Which biaxial strain in the (0001) plane brings YGaN2 (P3m1) to the wanted Poisson's ratio

The question was at which biaxial strain in the (0001) plane the Poisson's ratio of YGaN2 (P3m1) reaches 0.3698, within 0.0020. I answered it with PBEsol calculations in Quantum ESPRESSO 7.5. Runs are possible at -3, -2, -1 and 0 % and at no setting in between.

Starting at −3 %, the calculation gave 0.4071.

After the first result came back too high at an end of the range, the search could only go one way. −1 % was next in line and returned 0.3770.

Moving further in the same direction, to 0 %, gave 0.3688.

This lands close enough to the target of 0.3698, and the search ended after three runs.